A wanted mean nearest-neighbour distance for WSi2 (I4/mmm) by adjusting the pressure

The question is which pressure gives WSi2 (I4/mmm) a mean nearest-neighbour distance of 2.555 Å, with a tolerance of 0.002 Å. rSCAN calculations in VASP 6.6.1 settle it. The available settings are 0, 5, 10 and 15 GPa. No other setting can be run.

A first run at 0 GPa yields 2.588 Å.

It is known that pressure usually brings the atoms closer together. Because the current value is too high, the next run used 5 GPa and obtained 2.577 Å.

A straight line through the last two runs reaches the target at about 15.0 GPa. The nearest available setting, 15 GPa, gives 2.556 Å.

This is within the tolerance. The search is complete after three runs.